### Transverse strain of KCl (rock salt) as a function of strain along [111] under uniaxial stress

Target: a transverse strain of -0.167 % for KCl (rock salt), within 0.030 %. Setting varied: strain along [111] under uniaxial stress. Method: PBEsol in VASP. Only the settings -1, -0.5, +0.5 and +1 % can be used here, so any value in between has to be judged from these runs.

Run 1 is at -1 % and yields 0.350 %. At this point the result is too high. It is known that a crystal that is stretched in one direction usually shrinks across it. Following that, the next run uses -0.5 %, and the value there is 0.174 %.

From a linear estimate through the last two points, the target should be reached at roughly +0.47 %. Running at the nearest setting, +0.5 %, gives -0.172 %. This is acceptably close to the target of -0.167 %, so the search is complete.

The runs described above are listed here in the order in which they were carried out.

\begin{tabular}{lr}
\hline
strain (\%) & transverse strain (\%) \\
\hline
-1 & 0.350 \\
-0.5 & 0.174 \\
0.5 & -0.172 \\
\hline
\end{tabular}